Which biaxial strain in the (001) plane brings the strain normal to the plane of Sr2HfRuO6 (P4/mbm) to a set value

We look for the biaxial strain in the (001) plane that brings the strain normal to the plane of Sr2HfRuO6 (P4/mbm) to -0.932 %, allowing a deviation of 0.100 %. The runs are PET-MAD-S 1.6 calculations carried out in UPET. Calculations are available only at -2, -1, +1 and +2 %, so the answer has to be chosen from among these settings.

Starting at -1 %, the result is 0.546 %.

As the value we have is too high, we use the fact that a crystal that is stretched in a plane usually gets thinner across it to decide where to go next. This points to +2 %, for which the calculation gives -0.927 %.

The search is finished after two runs, since -0.927 % at +2 % meets the target of -0.932 %.